I wanted to find the biaxial strain in the (001) plane at which the density of Ga2AsP (Pmn2_1) reaches 4.72 g/cm³, within 0.01 g/cm³, using PBEsol calculations in the unnamed plane-wave code. In this setup, runs are possible only at -2, -1, 0, +1 and +2 %.

The first run, at 0 %, gave 4.78 g/cm³. So far the result is too high. It is known that stretching a crystal usually lowers its density. On that basis I continued with +2 %, which gave 4.68 g/cm³. The linear estimate from the two latest runs is +1.2 %. Taking the nearest setting, +1 %, I obtained 4.72 g/cm³. The result lies within the tolerance of the target, so no further runs are needed.